The question is which of 15 crystals of space group R-3m has a volume per atom of 12.993 Å³, within 0.800 Å³. We calculate the volume per atom with PBEsol in VASP, one candidate at a time.

The following table lists the mean atomic mass of each candidate, known before the search.

```json
[
  {"candidate": "FeCoNi6", "mean atomic mass (u)": 58.37},
  {"candidate": "Ni4CuAgSn2", "mean atomic mass (u)": 80.45},
  {"candidate": "Zr5Al2C3", "mean atomic mass (u)": 54.61},
  {"candidate": "BaSrI2F2", "mean atomic mass (u)": 86.12},
  {"candidate": "Mn3Ni3Ge2", "mean atomic mass (u)": 60.77},
  {"candidate": "Mg2Ni3B", "mean atomic mass (u)": 39.25},
  {"candidate": "EuCd", "mean atomic mass (u)": 132.19},
  {"candidate": "Li4Fe3CoO8", "mean atomic mass (u)": 23.89},
  {"candidate": "LaCeH6", "mean atomic mass (u)": 35.63},
  {"candidate": "Ta2CS", "mean atomic mass (u)": 101.49},
  {"candidate": "VWC2", "mean atomic mass (u)": 64.70},
  {"candidate": "ZrNb2B6", "mean atomic mass (u)": 37.99},
  {"candidate": "Zn2SeS", "mean atomic mass (u)": 60.45},
  {"candidate": "Cs4TiGeCl12", "mean atomic mass (u)": 59.86},
  {"candidate": "Al4AsP3", "mean atomic mass (u)": 34.47}
]
```

Among crystals of space group R-3m, a higher mean atomic mass has mostly gone together with a larger volume per atom in earlier results. That trend helps decide which candidate to try next.

For the first candidate, EuCd, the result is 29.784 Å³.

Since the value is too high, we picked VWC2, which has a lower mean atomic mass of 64.70 u. The result is 9.550 Å³.

A linear estimate from the two most recent results gives a mean atomic mass of about 76.18 u. The nearest remaining crystal is Ni4CuAgSn2, with 80.45 u, and it gives 13.481 Å³.

This crystal is the one we were looking for, so the search stops here.